Here the goal is a band gap of 1.937 eV, to within 0.200 eV, and the candidates are 12 crystals that contain magnesium. Using r2SCAN in GPAW, we calculate them one at a time. The formation energy of every candidate is known from previous calculations. Here they are:

\begin{tabular}{lr}
\hline
candidate & formation energy (eV/atom) \\
\hline
MgCdSi2P4 (I-4) & -0.4102 \\
Mg3Sb (Cu3Au type) & -0.1883 \\
Mg2Zn2Cd4Te5Se3 (Pm) & -0.7538 \\
MgZn2 (cubic Laves) & -0.1509 \\
MgZnSi2O6 (C2/c) & -2.7204 \\
MgCd7Se2S6 (P3m1) & -0.9018 \\
Mg2CdWSe6 (Imm2) & -0.5639 \\
Lu2MgO4 (I4/mmm) & -3.2855 \\
MgCu2GeTe4 (I-4) & -0.3359 \\
YMgAg (P6\_3/mmc) & -0.2073 \\
Mg5ZnO6 (C2/m) & -2.7245 \\
Mg6TeSO12 (R-3) & -2.2497 \\
\hline
\end{tabular}

Previous results give us a rule of thumb for crystals that contain magnesium. When their formation energy is higher, their band gap is mostly smaller, and this guides the choice.

The search begins with Mg3Sb, giving 0.000 eV. Since the value falls short, we look for a lower formation energy and choose MgCd7Se2S6, with -0.9018 eV/atom. Its result is 1.261 eV. That falls short of the target, which points to a lower formation energy. The choice is Mg6TeSO12, with a formation energy of -2.2497 eV/atom, and it comes out at 3.768 eV. After three runs, the search comes up empty. Going by the results so far and the rule that guided the search, the crystal we want should have a formation energy between -2.2497 eV/atom and -0.9018 eV/atom, yet none of the remaining candidates falls in that window. The closest result was that of MgCd7Se2S6, at 1.261 eV.